At which biaxial strain in the (11-20) plane does the volume per atom of InSn (NiAs type) come to 28.151 Å³, within a tolerance of 0.010 Å³? This is established through calculations with PBEsol using the unnamed code. Results can be obtained at -1, -0.5, 0, +0.5 and +1 %, and at no other settings.

The starting point is +0.5 %, which gives 28.211 Å³. It is known that stretching a crystal usually gives it more volume. As the value at this stage is too high, the search proceeds to 0 %, which gives 28.152 Å³. This agrees with the target within the tolerance, so no further calculation is required.